For 13 lead-doped crystals that contain tellurium, r2SCAN+rVV10 calculations in the unnamed code determine the change in volume per atom one crystal at a time until one matches 1.18 % within 0.10 %.

Earlier calculations supply these values of the distance to the site's neighbours for the candidates:

| candidate | crystal structure | defect | mean distance to neighbours (Å) |
|---|---|---|---|
| Ga2Ag2TeSe3 | Fmm2 | Pb-doped, cell of 32 atoms | 2.97 |
| Ga3InTeS3 | P3m1 | Pb-doped, cell of 32 atoms | 2.94 |
| Sb2TeSe2 | R3m | Pb-doped, cell of 35 atoms | 3.05 |
| GeBi4Te7 | P-3m1 | Pb-doped, cell of 36 atoms | 3.21 |
| Bi3SbTe5Se | Cm | Pb-doped, cell of 40 atoms | 3.18 |
| BiSbTe2Se | P1 | Pb-doped, cell of 30 atoms | 3.10 |
| As2Te3 | C2/m | Pb-doped, cell of 30 atoms | 3.11 |
| Sn2Sb2Te4S | P-3m1 | Pb-doped, cell of 36 atoms | 3.18 |
| GeBi2Te4 | R3m | Pb-doped, −1.5% biaxial strain in the (0001) plane, cell of 28 atoms | 3.21 |
| In4Te3 | R-3m | Pb-doped, cell of 28 atoms | 3.20 |
| LaBiTeO2 | I4mm | Pb-doped, cell of 25 atoms | 2.50 |
| GeSb4Te6S | P-3m1 | Pb-doped, cell of 36 atoms | 3.18 |
| Sb2Te2Se | R-3m | Pb-doped, cell of 35 atoms | 3.11 |

For lead-doped crystals that contain tellurium, earlier results link a larger distance to the site's neighbours to a smaller change in volume per atom in most cases, and the choice of the next candidate follows this trend.

The search begins with Pb-doped GeBi4Te7, which gives -0.60 %. To raise the value, the next candidate is Pb-doped Ga3InTeS3, with a smaller distance to the site's neighbours of 2.94 Å. It gives 1.88 %. A straight line through the last two results puts the target at a distance to the site's neighbours of about 3.02 Å. Among the remaining candidates, Pb-doped Sb2TeSe2 comes nearest (3.05 Å), and it gives 0.37 %. From a straight line through the last two points, the target lies at a distance to the site's neighbours near 2.99 Å. The nearest remaining crystal, Pb-doped Ga2Ag2TeSe3 at 2.97 Å, returns 1.69 %. The search ends without a match. The results so far and the rule that guides the search indicate that the wanted crystal should have a distance to the site's neighbours between 2.97 Å and 3.05 Å, but no untried candidate falls in that range. The closest result is that of Pb-doped Ga2Ag2TeSe3, at 1.69 %.